Calculations with PBEsol, carried out in VASP 6.6.1, are used to find the biaxial strain in the (010) plane at which NbWSi4 (Amm2) has a volume per atom of 13.92 Å³, to within 0.03 Å³. At settings other than -1.2, 0, +1.2 and +2.4 %, no runs could be done.

A first run is made at 0 %. It gives 14.11 Å³. It is known that stretching a crystal usually gives it more volume. With the current value too high, the search therefore moves to −1.2 %, where the result is 13.91 Å³. With this value the tolerance is met, and the search is complete. The interpolated setting for exactly 13.92 Å³ is about −1.14 %.